This search covers 10 films with (001) faces. The goal is an ionisation energy of 4.954 eV, within 0.100 eV. Candidates are calculated one at a time with r2SCAN in VASP 6.6.1. The band gap of each candidate was calculated earlier. The next table gives these values.

| candidate | crystal structure | film | band gap (eV) |
|---|---|---|---|
| Ta2O5(001) | C2/c | 8.1 Å | 3.42 |
| NaMgSb(001) | P4/nmm | 7.6 Å | 1.77 |
| RbI(001) | – | 8 Å, Rb at the surface | 4.51 |
| TiGeO4(001) | P2_1/c | 4.9 Å | 2.83 |
| LuVO4(001) | I4_1/a | 8.2 Å | 2.92 |
| MgTe(001) | rock salt | 9.0 Å | 1.03 |
| CsReO4(001) | I4_1/amd | 11.0 Å | 4.53 |
| RhSbS(001) | P2_13 | 6.0 Å | 0.48 |
| GaAs(001) | Pa-3 | 7.1 Å | 1.57 |
| CdO(001) | rock salt | 16.5 Å | 0.16 |

Earlier data on films with (001) faces help here. In these, the ionisation energy is mostly higher where the band gap is larger. This tells us which candidate to try.

First comes Ta2O5(001). The calculated ionisation energy is 8.674 eV. This is too high. So we pick a crystal with a smaller band gap: CdO(001), with 0.16 eV. It gives 5.001 eV. The value agrees with 4.954 eV within the tolerance. So this crystal is the one we wanted.